Among 11 crystals of space group P3m1, one with a maximum zone-centre phonon frequency without LO shift of 584.31 cm⁻¹ (tolerance 20.00 cm⁻¹) is sought. Each candidate is calculated in turn at the PBE level in GPAW.

The following table lists the candidates with their mean atomic masses, which are known beforehand.

| candidate | mean atomic mass (u) |
|---|---|
| Cd3SnSe2S2 | 84.75 |
| AlInAsP | 61.92 |
| MgSiN2 | 20.10 |
| ZnGeN2 | 41.51 |
| LiGaS2 | 35.20 |
| Zn2CdTeSe2 | 88.12 |
| Ge2SnTeSe2 | 91.59 |
| NbVC | 51.95 |
| Cd2AsI | 106.66 |
| In3SbAsP | 95.35 |
| Si2GeSn3 | 80.82 |

For crystals of space group P3m1, earlier results indicate that a higher mean atomic mass mostly goes with a lower maximum zone-centre phonon frequency without LO shift. The next candidate is chosen on this basis.

1. For In3SbAsP, the first candidate, the calculated maximum zone-centre phonon frequency without LO shift is 282.29 cm⁻¹.
2. Below target. Next is AlInAsP, with a lower mean atomic mass (61.92 u). Result: 365.43 cm⁻¹.
3. The result falls short of the target. The next candidate has a lower mean atomic mass: ZnGeN2 (41.51 u), which gives 753.94 cm⁻¹.
4. The linear estimate is a mean atomic mass of about 50.42 u. Among the candidates not yet calculated, NbVC is closest with 51.95 u. It gives 635.04 cm⁻¹.

The search terminates here, after four runs, with no crystal found. The current results, read against the search rule, indicate a mean atomic mass between 51.95 u and 61.92 u for the wanted crystal. No remaining candidate has a mean atomic mass within these limits. The closest computed value was 635.04 cm⁻¹, for NbVC.